We screened 11 crystals that contain niobium for a mean nearest-neighbour distance of 2.512 Å, within 0.020 Å, by calculating one candidate at a time with PBEsol in VASP 6.6.1.

The following table contains the mean atomic mass of all candidates, which was known in advance.

| candidate | structure | mean atomic mass (u) |
|---|---|---|
| ZrNb2IrSi4 | Pm | 73 |
| ZrNbSi2 | Pmmm | 60 |
| Nb2Co9W | R3m | 75 |
| TaNbW2 | F-43m | 160 |
| NbBiSe4 | Cmmm | 103 |
| Hf4Ta5NbSi6 | P3 | 118 |
| NbP | Pnma | 62 |
| TaNbP2 | Pc | 84 |
| ZrHf2NbO8 | C222 | 56 |
| NbMo2N3 | P-6m2 | 54 |
| TiNb | P-6m2 | 70 |

Candidates were chosen according to earlier findings for crystals that contain niobium, in which a higher mean atomic mass mostly accompanied a larger mean nearest-neighbour distance.

The calculation for TaNbW2, the first candidate, yielded 2.776 Å.

As the result was too high, Hf4Ta5NbSi6 followed, with a lower mean atomic mass of 118 u. It gave 2.628 Å.

A linear estimate based on the last two results gave a mean atomic mass of about 85 u. The candidate TaNbP2, with 84 u, was closest and resulted in 2.513 Å.

This crystal was therefore identified as the one sought, and the search ended after three runs.